## Finding the strain along [001] under uniaxial stress that gives Sc2GaN3 (I4/mmm) its target volume per atom

We want the strain along [001] under uniaxial stress at which the volume per atom of Sc2GaN3 (I4/mmm) comes to 11.01 Å³, give or take 0.01 Å³. Calculations with MACE-MPA-0 in MACE should tell us. The settings available for runs are -4.5, -3, -1.5 and 0 %, and only those.

Our first run is at -3 %. It comes out at 10.97 Å³. So far the result is too low. We know that stretching a crystal usually gives it more volume, so that points to 0 % as the next setting. It gives 11.07 Å³. The straight line through the two most recent runs hits the target around -1.8 %. At -1.5 %, the nearest available setting, we get 11.02 Å³. Done. At -1.5 % the result is 11.02 Å³, close enough to 11.01 Å³, and it took three runs.